Problem: at which biaxial strain in the (0001) plane does the strain normal to the plane of GaInAsP (R3m) reach −0.9 %, within 0.2 %? We answer this with GFN1-xTB calculations in tblite. Calculations are available only at the following settings: -2.4, -1.2, +1.2 and +2.4 %.

To start, we try −1.2 %, which gives 0.8 %. So far the result is too high. We know that a crystal that is stretched in a plane usually gets thinner across it. Following that, the next run uses +2.4 % and yields −1.6 %. From a linear estimate based on the last two results, the target lies near +1.4 %. At +1.2 %, the closest setting, the result is −0.8 %. That value lies close enough to the target of −0.9 %, and the search stops after three runs.

For reference, all runs from this exercise are collected here in the order they were carried out.

| strain (%) | normal strain (%) |
|---|---|
| −1.2 | 0.8 |
| 2.4 | −1.6 |
| 1.2 | −0.8 |